At which biaxial strain in the (0001) plane does the volume per atom of Ga2TeSe (P-6m2) come to 25.96 Å³, within 0.06 Å³? This is determined with PET-OMat-S+D3(BJ) in UPET 0.3.1. Calculations are available for -3, -2, -1 and 0 % only.

At 0 %, the first run yields 27.19 Å³. It is known that stretching a crystal usually gives it more volume. As the current value is too high, -2 % is run next and gives 26.42 Å³. From the last two runs, a straight line suggests about -3.2 %. The closest setting available is -3 %, which yields 26.00 Å³. With this, the tolerance is satisfied. In total, three runs were made.

For reference, the runs are collected below in chronological order.

| strain (%) | volume per atom (Å³) |
|---|---|
| 0 | 27.19 |
| -2 | 26.42 |
| -3 | 26.00 |